This search goes through 11 films with (001) faces one at a time, calculating the ionisation energy with PBE in VASP, until one reaches 6.2 eV within 0.1 eV.

From earlier work, the mean nearest-neighbour distance of each candidate is as follows.

| candidate | crystal structure | film | mean nearest-neighbour distance (Å) |
|---|---|---|---|
| GeSnO4(001) | P2_1/c | 9.9 Å | 1.903 |
| SrO(001) | rock salt | 7.8 Å | 2.545 |
| TiO2(001) | I4_1/amd | 7.3 Å | 1.945 |
| MgZnO2(001) | I4_1/amd | 8.6 Å | 2.122 |
| CoSbS(001) | P2_13 | 8.8 Å | 2.297 |
| KI(001) | rock salt | 18.0 Å | 3.568 |
| ScTaO4(001) | P2/c | 5.1 Å | 1.908 |
| YN(001) | rock salt | 22.1 Å | 2.407 |
| AlGaO3(001) | C2/m | 16.8 Å | 1.846 |
| Ba2HfO4(001) | I4/mmm | 13.5 Å | 2.291 |
| TaAlO4(001) | C2/m | 18.6 Å | 1.880 |

Among films with (001) faces, a larger mean nearest-neighbour distance has mostly gone with a lower ionisation energy in earlier results. The search uses this as a guide.

Starting with SrO(001): 3.6 eV. That is too low, so a crystal with a smaller mean nearest-neighbour distance is next: AlGaO3(001), whose mean nearest-neighbour distance is 1.846 Å. It gives 7.0 eV. A straight line through the last two results puts the target at a mean nearest-neighbour distance of about 2.010 Å. Of those left, TiO2(001) (1.945 Å) is nearest, and it gives 6.3 eV. This crystal meets the target of 6.2 eV, so no further candidates need checking.